The aim here is to find the biaxial strain in the (0001) plane at which SrGaSnH (P3m1) has a mean nearest-neighbour distance of 2.1820 Å, within 0.0010 Å. The mean nearest-neighbour distance was calculated with PBEsol in VASP. Only the settings -0.8, 0, +0.8 and +1.6 % are accessible in these calculations.

At 0 %, the first calculation yields 2.1726 Å. Our value is too low. We know that stretching a crystal usually moves its atoms apart, so the next setting to try is +1.6 %, and it yields 2.1901 Å. Fitting a straight line to the last two points gives an estimate of about +0.86 %. The next run is at the nearest available setting, +0.8 %, and gives 2.1814 Å. This is within the tolerance of the target, and the search ends here.